Screening crystals that contain copper by Fermi velocity

We have 11 crystals that contain copper and want the one whose Fermi velocity is 2.02 ×10⁵ m/s, give or take 0.20 ×10⁵ m/s. Using PW91 in SIESTA 5.4.2, we compute the Fermi velocity candidate by candidate. The geometries come from an earlier relaxation with PBE. Here are the candidates with their known mean atomic mass:

| candidate | structure | mean atomic mass (u) |
|---|---|---|
| YInCu2 | Heusler | 82.70 |
| NiCu2Ru | R3m | 71.71 |
| CuO | P4_2/mmc | 39.77 |
| GaCuO2 | P3m1 | 41.32 |
| ScInCu2 | Heusler | 71.72 |
| AlCoCu | half-Heusler | 49.82 |
| Cu3Pd | Cu3Au type | 74.26 |
| LuInCu2 | Heusler | 104.22 |
| InCuO2 | P3m1 | 52.59 |
| TiCdNiCu | P4mm | 70.63 |
| CuPt | WC type | 129.31 |

We can use a trend from earlier results. For crystals that contain copper, the Fermi velocity is mostly higher where the mean atomic mass is higher. Starting with CuPt, we get 7.41 ×10⁵ m/s. Too high, so we move to a lower mean atomic mass and try NiCu2Ru (71.71 u), which gives 3.24 ×10⁵ m/s. Going by a straight line through the last two points, a mean atomic mass of about 54.86 u should hit the target. The nearest candidate left is InCuO2 (52.59 u), giving 1.89 ×10⁵ m/s. That is within the tolerance, so the search is over.